Finding the biaxial strain in the (10-10) plane at which Li4ZnIn2Co (R3m) reaches a target strain normal to the plane

The biaxial strain in the (10-10) plane is sought at which the strain normal to the plane of Li4ZnIn2Co (R3m) reaches 0.514 %, within 0.100 %. This is answered by calculations with WC in SIESTA. No settings other than -1.6, -0.8, +0.8 and +1.6 % can be used for the runs.

The starting point is +1.6 %. There, -1.029 % is found.

-0.8 % is chosen next. The reason is that the current value is too low and a crystal that is stretched in a plane usually gets thinner across it. The run at -0.8 % gives 0.579 %. This meets the target: 0.579 % at -0.8 %. The total is two runs.